Searching crystals of space group Amm2 for a wanted volume per atom

Here we search 16 crystals of space group Amm2 for a volume per atom of 32.133 Å³. The tolerance is 0.800 Å³. We calculate one candidate after the other with PBEsol in the unnamed code.

Each candidate comes with a known mean atomic mass, listed here:

<table>
<tr><th>candidate</th><th>mean atomic mass (u)</th></tr>
<tr><td>Y3Mg3Ag2Au</td><td>83.59</td></tr>
<tr><td>VWSi2Ge2</td><td>72.70</td></tr>
<tr><td>Mg7HgTe2Se6</td><td>68.73</td></tr>
<tr><td>Cs2PtI3Cl</td><td>125.29</td></tr>
<tr><td>AlIn3BiAs3</td><td>100.65</td></tr>
<tr><td>Ba2TiPbO6</td><td>62.57</td></tr>
<tr><td>Ta2VN3</td><td>75.81</td></tr>
<tr><td>BaSrHf2O6</td><td>67.79</td></tr>
<tr><td>BaCaZr2O6</td><td>45.59</td></tr>
<tr><td>Zn7CdO8</td><td>43.63</td></tr>
<tr><td>ZrNbSi8Ge2</td><td>46.17</td></tr>
<tr><td>Fe3NiPdPt</td><td>87.95</td></tr>
<tr><td>In4SiSnO10</td><td>47.88</td></tr>
<tr><td>Co2CuAg3Sn2</td><td>92.81</td></tr>
<tr><td>TiAl6Ru3</td><td>51.30</td></tr>
<tr><td>La2ZnSi</td><td>92.82</td></tr>
</table>

Earlier results give us a rule of thumb for crystals of space group Amm2. When the mean atomic mass is higher, the volume per atom is mostly larger too. This guides which candidate we try.

We begin with ZrNbSi8Ge2 and get 16.726 Å³.

We are below the target. So we look for a higher mean atomic mass. Y3Mg3Ag2Au, at 83.59 u, gives 22.308 Å³.

Too low. The next candidate should have a higher mean atomic mass. We choose AlIn3BiAs3, whose mean atomic mass is 100.65 u, and get 28.976 Å³.

This is too low, so we go to a crystal with a higher mean atomic mass. That is Cs2PtI3Cl, with 125.29 u. Its result is 44.578 Å³.

So far the results point to a window. The wanted crystal should have its mean atomic mass between 100.65 u and 125.29 u. That follows from the data and from the rule we searched by. But no untried candidate sits in that window, so the search closes empty. Closest so far: AlIn3BiAs3, with 28.976 Å³.